The task is to find the biaxial strain in the (0001) plane that brings the minimum direct gap of Hf3SnS8 (P-3m1) to 3.317 eV, within 0.006 eV. Each run is a calculation with PBE0@PBE in GPAW 26.7.0. The structures used here come from an earlier relaxation with PBE+D3(BJ). Calculations are available only at the following settings: 0, +1, +2 and +3 %.

At 0 %, the starting point, the value is 3.254 eV. The value from the first run is too low. That run used the outermost setting, so nothing lies further in that direction. We therefore turn to +2 %, and obtain 3.358 eV.

A linear estimate from the last two results points to about +1.2 %. We take the closest setting, +1 %, and obtain 3.317 eV. This is within the tolerance. No further run is needed.